The aim here is to find, among 11 crystals that contain molybdenum, one with a maximum zone-centre phonon frequency without LO shift of 449 cm⁻¹ to within 20 cm⁻¹. Each candidate gets its own SevenNet-l3i5 calculation in SevenNet, one after the other.

The table below collects the volume per atom of each candidate, taken from earlier calculations.

| candidate | structure | volume per atom (Å³) |
|---|---|---|
| Ti2WMoC4 | C2/m | 10.305 |
| MnWMoB2 | Cmmm | 10.625 |
| NbMo3CN3 | P3m1 | 10.562 |
| TiTaWMo | Cmm2 | 16.539 |
| Ti4W3MoSi8 | Pm | 14.507 |
| Ni3Pt2MoSi6 | P4mm | 13.240 |
| Ti3Al2Mo3C4 | P3m1 | 12.579 |
| ZrVMo2 | P2/m | 16.660 |
| W2MoSi6 | C2/m | 13.675 |
| TaIn6Mo | P4/mmm | 20.666 |
| TiMo4N5 | R-3m | 10.196 |

Among crystals that contain molybdenum, a larger volume per atom has mostly gone with a lower maximum zone-centre phonon frequency without LO shift in earlier results, so that is our guide here. The first candidate is TiTaWMo, and it gives 230 cm⁻¹. The value is too low, so we went for Ti3Al2Mo3C4, which has a smaller volume per atom of 12.579 Å³. It gives 653 cm⁻¹. Going by a linear estimate from the last two results, the target lies at a volume per atom of about 14.489 Å³. The best match left is Ti4W3MoSi8 at 14.507 Å³, giving 462 cm⁻¹. So this is the crystal we were looking for, and the search ends after three runs.